**Target Debye temperature of CuPd2Sn (Pmmm): determination of the share of Pd replaced by Ni**

At which share of Pd replaced by Ni does the Debye temperature of CuPd2Sn (Pmmm) reach 316.35 K, within 3.00 K? Calculations with PBEsol in the unnamed plane-wave code answer this. Calculations are available only at 25, 62.5, 87.5 and 100 %.

A first run at 87.5 % yields 338.36 K. The value is too high. With only one run, the direction is unknown, so 100 % is tried next and gives 358.40 K.

The last two runs, joined by a straight line, reach the target at about 74 %. The run at 62.5 %, the nearest setting, yields 315.06 K. The target of 316.35 K is met at 62.5 % with 315.06 K, after three runs.